This search goes through 14 point defects in crystals that contain oxygen to find one with a change in volume per atom of 3.736 %, within 0.300 %. The change in volume per atom is calculated with MACE-MPA-0+D3(BJ) in MACE, one candidate at a time. The table below collects the distance to the site's neighbours for all candidates, known from earlier calculations.

<table>
<tr><th>candidate</th><th>crystal structure</th><th>defect</th><th>mean distance to neighbours (Å)</th></tr>
<tr><td>K3NaCr2O8</td><td>P-3m1</td><td>4.17% Br</td><td>2.3200</td></tr>
<tr><td>HfGeO4</td><td>Pmn2_1</td><td>V-doped, cell of 24 atoms</td><td>1.9633</td></tr>
<tr><td>ZnO</td><td>zinc blende</td><td>Cu-doped, cell of 32 atoms</td><td>2.0048</td></tr>
<tr><td>SrTiO3</td><td>cubic perovskite</td><td>12.5% Bi</td><td>2.0783</td></tr>
<tr><td>Li2ZrTeO6</td><td>R3</td><td>12.5% Pb</td><td>2.3639</td></tr>
<tr><td>GeSnO4</td><td>Cmmm</td><td>V-doped, cell of 24 atoms</td><td>1.9659</td></tr>
<tr><td>Cu3AgO2</td><td>R-3m</td><td>Li-doped, cell of 24 atoms</td><td>1.7900</td></tr>
<tr><td>Sr2In2O5</td><td>Ima2</td><td>S-doped, cell of 36 atoms</td><td>2.4415</td></tr>
<tr><td>SiGeO4</td><td>I4_1md</td><td>Ga-doped, cell of 36 atoms</td><td>1.9381</td></tr>
<tr><td>Zn3Cd2O5</td><td>Cm</td><td>N-doped, cell of 30 atoms</td><td>2.0544</td></tr>
<tr><td>AlGaO3</td><td>R32</td><td>Sn-doped, cell of 40 atoms</td><td>2.0724</td></tr>
<tr><td>In2Ge2O7</td><td>C2/m</td><td>16.7% Si</td><td>1.6466</td></tr>
<tr><td>NaMgBO3</td><td>C2/c</td><td>Ge-doped, cell of 36 atoms</td><td>1.7794</td></tr>
<tr><td>YInO3</td><td>R32</td><td>N-doped, cell of 30 atoms</td><td>2.2336</td></tr>
</table>

What do earlier results for point defects in crystals that contain oxygen tell us? Mostly, a larger distance to the site's neighbours goes together with a larger change in volume per atom, and we will let this guide the choice. We begin with In2Ge2O7 with 16.7% Si. Its calculated change in volume per atom is -1.715 %. This is too low, so a crystal with a larger distance to the site's neighbours is taken next: SrTiO3 with 12.5% Bi, with 2.0783 Å. It gives 3.691 %. This is the crystal we were looking for, so the search is finished.